# Picking out one of the crystals that contain calcium by its effective hole mass

We're looking among 9 crystals that contain calcium for one with an effective hole mass of 0.22 mₑ, to within 0.02 mₑ. We work through them one by one, using PBEsol in VASP. From earlier calculations we already know the minimum direct gap for every candidate. The table lists them.

| candidate | minimum direct gap (eV) |
|---|---|
| Ca8Bi3PO2 (Amm2) | 1.15 |
| CaLa2S4 (I-42d) | 2.03 |
| Ca2MgSe3 (P-3m1) | 2.70 |
| CaZnTe2 (R-3m) | 1.06 |
| K2CaSiO4 (I-42m) | 3.82 |
| CaAsCN (R3m) | 1.46 |
| CaAlPO (P6_3mc) | 2.92 |
| CaLiSb (P4/nmm) | 0.75 |
| Ca3SbN (Pm-3m) | 0.31 |

Here's a helpful pattern: among crystals that contain calcium, the minimum direct gap and the effective hole mass tend to rise together. A larger minimum direct gap mostly means a larger effective hole mass.

Our first calculation is for CaLa2S4, and it gives 0.80 mₑ.

The value being too high, the search turns to Ca8Bi3PO2, which has a smaller minimum direct gap (1.15 eV). Its calculated value is 0.23 mₑ.

So the search stops here: this crystal is the one, found after two runs.